Screening of crystals of space group I4mm for a target transverse speed of sound

Among 12 crystals of space group I4mm, a crystal with a transverse speed of sound of 3.796 km/s, within 0.100 km/s, is sought. Candidates are calculated one after the other with PET-OMat-S in UPET. For all candidates, the mean atomic mass is known in advance. The values are given in the following table.

<table>
<tr><th>candidate</th><th>mean atomic mass (u)</th></tr>
<tr><td>NiIrRu</td><td>117.3</td></tr>
<tr><td>LaAl3Ni</td><td>55.7</td></tr>
<tr><td>HfPdBi</td><td>164.6</td></tr>
<tr><td>Ni6SbSe2</td><td>70.2</td></tr>
<tr><td>Ti7C3N4</td><td>30.5</td></tr>
<tr><td>Li4ZrTi3</td><td>32.8</td></tr>
<tr><td>ZrHfTiN3</td><td>59.9</td></tr>
<tr><td>YVAl6</td><td>37.7</td></tr>
<tr><td>FeCoPt</td><td>103.3</td></tr>
<tr><td>Li6VBr7Cl</td><td>45.8</td></tr>
<tr><td>Cu2AuPdSn2</td><td>111.3</td></tr>
<tr><td>SmInRh2Bi</td><td>136.0</td></tr>
</table>

Earlier results for crystals of space group I4mm show that those with a higher mean atomic mass mostly have a lower transverse speed of sound. This trend is used to guide the choice of candidates.

A first calculation was made for ZrHfTiN3, giving 3.954 km/s.

The last result lies above the target, which points to a crystal with a higher mean atomic mass. FeCoPt, at 103.3 u, produces 1.735 km/s.

Drawing a straight line through the last two results gives a mean atomic mass of about 63.0 u for the target. Among those left, Ni6SbSe2 (70.2 u) is nearest, and it yielded 2.187 km/s.

The search has been concluded without a match. On the basis of the results obtained so far and the rule used to guide the search, the wanted crystal is expected to have a mean atomic mass between 59.9 u and 70.2 u, but none of the untried candidates falls in that range. The closest result, 3.954 km/s, was obtained for ZrHfTiN3.